The question to be answered is at which share of Ag replaced by Co the mean nearest-neighbour distance of Ag (fcc) reaches 2.50 Å, within 0.02 Å. It is answered by calculations with PBE in Quantum ESPRESSO 7.5. Only a limited set of settings is available for the calculations, namely 0, 25, 50, 75 and 100 %.

The search is begun at 0 %, where 2.93 Å is found. At the first setting, which lies at one end of those available, the value is too high. It follows that the next candidate is 25 %. This run gives 2.86 Å. Since the last step did not go far enough, 50 % is tried next, in the same direction. The result is 2.68 Å. If the last two points are joined by a straight line, the target is met at roughly 75 %. At 75 %, the nearest setting that can be used, the result is 2.61 Å. The last step went in the right direction but not far enough, so the setting is moved further, to 100 %. This gives 2.49 Å. The target of 2.50 Å is thus met within the tolerance, and the search is complete after five runs. Interpolation between the calculated points places exactly 2.50 Å at roughly 97.9 %.